The aim of this part of the work was to locate the share of O replaced by Se for which the lattice parameter c of HfTa3O8 (Pmmm) equals 8.867 Å within a tolerance of 0.020 Å. The calculations were carried out with PBEsol in the unnamed plane-wave code. Since runs are possible only at 0, 37.5, 62.5 and 100 %, the answer is restricted to these values.

The search started from 100 %, which gives a value of 8.962 Å. With the first run at the edge of the range giving too high a value, the search could continue in one direction only, and the run at 37.5 % then gave 8.862 Å. This is close enough to the target of 8.867 Å to fall within the tolerance, which ended the search. Interpolation between the existing runs indicates that exactly 8.867 Å corresponds to a setting of about 40.6 %.